### Target elastic constant C11 search across crystals that contain tin

Task: among 9 crystals that contain tin, locate one whose elastic constant C11 lies within 7 GPa of 108 GPa. Each candidate gets its own PET-OMat-S calculation in UPET.

Earlier calculations give the volume per atom for each candidate, listed in the table below.

| candidate | volume per atom (Å³) |
|---|---|
| Pd3Pt2Ge2Sn3 (P3m1) | 20.8 |
| ZrHfNi2Sn2 (R3m) | 19.1 |
| GeSnC6 (P-42m) | 9.6 |
| Co3Cu3Sn2 (R-3m) | 13.7 |
| NiCu2Sn (F-43m) | 13.8 |
| Au3PdSn (P3m1) | 20.2 |
| Ni2Cu3Pd4Sn3 (P3m1) | 15.1 |
| GeSn2Te2Se (P-3m1) | 29.1 |
| ZnSnN2 (P-4m2) | 13.9 |

Earlier results for crystals that contain tin show that those with a larger volume per atom mostly have a lower elastic constant C11. This guides the choice of candidates.

We start with Ni2Cu3Pd4Sn3 and get 197 GPa.

Too high. We pick Pd3Pt2Ge2Sn3 with a larger volume per atom of 20.8 Å³ and obtain 86 GPa.

We fit a straight line to the last two results and find a volume per atom of about 19.7 Å³. Among the rest, Au3PdSn (20.2 Å³) is nearest. It gives 112 GPa.

This is the crystal we want, and the search ends.